The question is at which biaxial strain in the (0001) plane the strain normal to the plane of CoNiMo2P2 (P-62m) reaches 1.49 %, within 0.10 %. I answered it with MACE-MPA-0 calculations in MACE. I can only run it at -1, -0.5, +0.5 and +1 %.

The first run, at +0.5 %, gives -0.65 %.

Right now the value is too low. Since a crystal that is stretched in a plane usually gets thinner across it, I moved to -0.5 %. The value there is 0.74 %.

From the last two runs, a linear estimate gives about -1.04 %. The closest available choice is -1 %. The result there is 1.52 %.

That is within the tolerance, so the search stops here.

Here are all the runs, in the order I made them.

| strain (%) | normal strain (%) |
|---|---|
| 0.5 | -0.65 |
| -0.5 | 0.74 |
| -1 | 1.52 |